We want the biaxial strain in the (001) plane that brings the band gap of SnO2 (P4_2/mnm) to 1.58 eV, with a tolerance of 0.02 eV. To find it, we run calculations with LAK in VASP at several settings. The available settings are limited to 0, +1.2, +2.4 and +3.6 %.

As a starting point we take 0 %, which gives 1.93 eV. We began at one end of the range and got a value above the target. The search can only continue in one direction now. Trying +2.4 % gives 1.68 eV.

A linear estimate from the last two runs puts the target at roughly +3.4 %. The nearest setting we can use is +3.6 %, which gives 1.58 eV. This is within the tolerance, so the search ends here.